## A crystal with a chosen minimum direct gap from among crystals of space group Cc

We search 11 crystals of space group Cc for one with a minimum direct gap of 2.39 eV (to within 0.08 eV), calculating candidates one by one with PBE in GPAW 26.7.0.

Earlier calculations give the volume per atom of each candidate, listed below.

```
candidate  volume per atom (Å³)
GaCuAsCl                  24.36
ZrSiN2O                   15.65
BaSeS                     32.19
InHgAsS3                  26.42
Ga3AsP2                   22.15
Li2GeS3                   20.89
Hf2SiN4                   11.92
AgHgAsS3                  23.63
Al2S3                     22.52
AlAgTeSe                  28.18
Ge2CSO                    18.28
```

For crystals of space group Cc, earlier results suggest that the minimum direct gap is mostly smaller where the volume per atom is larger, and the search follows this trend. We start with Ge2CSO, which gives 1.57 eV. The result is below the target. Next is Hf2SiN4, with a smaller volume per atom of 11.92 Å³, giving 2.42 eV. This crystal fits the search, and no further candidates need to be checked.